The aim was to find the number of layers for which the electron affinity of GeSe (Pnma) equals 3.95 eV within 0.01 eV. All runs used LDA in PySCF 2.15.1. The structures entering these calculations had been optimized with rev-vdW-DF2. Calculations are available only at the following settings: 1, 2, 3 and 5 layers.

An initial calculation at 2 layers yields 4.06 eV. The result is too high. Because one run does not reveal the trend, a further calculation at 3 layers was carried out, giving 4.11 eV. The last step went in the wrong direction, so the next run was made on the other side, at 1 layer. It gives 3.95 eV. The result is within the tolerance, so no further runs were required.